For ZrTi3O8 (P-4m2), the strain along [110] under uniaxial stress is varied until the uniaxial stress comes to -2.10 GPa within 0.20 GPa, with each run calculated by PBEsol in VASP. At present, the calculations can be carried out at -1.5, -0.75, +0.75 and +1.5 % only.

The first run, at +1.5 %, gives 2.26 GPa. At present the value is too high. Physics tells us that more stretching needs more tensile stress, so +0.75 % comes next. Its result is 1.12 GPa. Next, -1.5 % is chosen as the setting nearest to -1.37 %, where a straight line through the last two runs meets the target. It gives -2.21 GPa. Being within the tolerance, this result concludes the search.